Matching a required elastic constant C12 within a set of crystals with the cubic perovskite structure

Among 12 crystals with the cubic perovskite structure, one is sought whose elastic constant C12 equals 117.84 GPa within 4.00 GPa. The candidates are calculated one after the other with PET-OMat-S in UPET 0.3.1. The table below lists the volume per atom of each candidate, as obtained in earlier calculations.

```
candidate,volume per atom (Å³)
CaTlF3,18.4
YVO3,11.8
LuFeTe3,27.3
KSnF3,21.1
PbTiO3,12.5
BaPbO3,16.5
BaTiO3,13.1
RbCaF3,18.4
KBiO3,15.8
KMgF3,13.3
YTiO3,11.8
CsSnF3,22.2
```

The choice is guided by earlier results for crystals with the cubic perovskite structure: where the volume per atom is larger, the elastic constant C12 mostly takes a smaller value.

The first candidate is CsSnF3, whose elastic constant C12 comes out as 24.69 GPa. As the value falls short of the target, the next candidate should have a smaller volume per atom. This is YVO3, at 11.8 Å³, which gives 121.94 GPa. The last two results, joined by a straight line, point to a volume per atom of about 12.2 Å³. The nearest candidate left is PbTiO3 (12.5 Å³), which gives 116.24 GPa. The result matches the target of 117.84 GPa within the tolerance, so this crystal is the one looked for, found after three runs.